Finding the pressure that gives Ge8Se5S3 (C2/m) its wanted lattice parameter a

For Ge8Se5S3 (C2/m), we search for the pressure that yields a lattice parameter a of 13.5569 Å within 0.0050 Å, running PBE calculations in GPAW 26.7.0. Runs are available at 0, 0.5, 1 and 1.5 GPa and at no other settings.

The first run, at 0 GPa, gives 13.6286 Å.

The current result is too high, and pressure usually shortens the lattice parameters. The next run therefore uses 0.5 GPa and yields 13.5909 Å.

A straight line through the last two runs reaches the target at about 0.95 GPa. The nearest available setting is 1 GPa, and it gives 13.5548 Å.

This is within the tolerance of the target value, so the search ends.

The table below lists every run described above, in the order in which it was made.

```json
[
  {"pressure (GPa)": 0, "a (Å)": 13.6286},
  {"pressure (GPa)": 0.5, "a (Å)": 13.5909},
  {"pressure (GPa)": 1, "a (Å)": 13.5548}
]
```